Among 10 crystals of two elements, one with an effective electron mass of 0.413 mₑ, within 0.010 mₑ, was sought. Each candidate was calculated in turn with PBE in GPAW. Before the search, the minimum direct gap of each candidate was already known from earlier calculations:

| candidate | structure | minimum direct gap (eV) |
|---|---|---|
| SrF2 | fluorite | 6.86 |
| InS | Pnnm | 1.71 |
| Si9Ge5 | C2 | 0.94 |
| SiO2 | Cc | 5.49 |
| Hf3N4 | Fd-3m | 1.10 |
| Al2O3 | R-3c | 5.81 |
| GeO2 | P6_322 | 3.22 |
| Ga6Se7 | P2_1/m | 0.78 |
| InI | CsCl type | 1.22 |
| YF3 | ReO3 type | 7.63 |

Candidates were chosen using a trend seen in earlier results for crystals of two elements, where a larger minimum direct gap mostly came with a larger effective electron mass. First, SrF2 was calculated, giving 0.516 mₑ. Being too high, this pointed to a crystal with a smaller minimum direct gap. The choice was SiO2, with 5.49 eV, and it gave 0.556 mₑ. SiO2 did not follow the rule of thumb, and its result lay further from the target. The minimum direct gap was thus not all that counted, and the search went on. Since the value was too high, InS was calculated next, as its minimum direct gap of 1.71 eV was smaller. The result was 0.417 mₑ. The search ended here, since this crystal was the one being looked for.